### Searching crystals that contain tungsten for a wanted Debye temperature

The task is to find, among 11 crystals that contain tungsten, a crystal whose Debye temperature is 368 K within 10 K. The calculations use MACE-MPA-0 in MACE. They are done one candidate at a time.

The candidates and their known mean atomic mass:

```
candidate,structure,mean atomic mass (u)
TaVWC3,Imm2,75.3
ReW3,P4_2/mmc,184.4
TaW,CsCl type,182.4
ZrNb2WN4,P3m1,64.6
Hf2W,Fmmm,180.3
PdPtW,Imm2,161.8
AgIrW2,Pmm2,166.9
Zr3W3C5,Cm,80.5
W2Si3Ge,P4mm,87.4
W2MoN3,I4/mmm,84.3
NbWC,P4/nmm,96.3
```

We know something from earlier results. In crystals that contain tungsten, the Debye temperature is mostly lower when the mean atomic mass is higher. The search uses this.

The search begins with Zr3W3C5, which gives 514 K. The last result is too high. So the next candidate has a higher mean atomic mass: PdPtW, at 161.8 u. It gives 367 K. This crystal is the one sought. The search took two runs.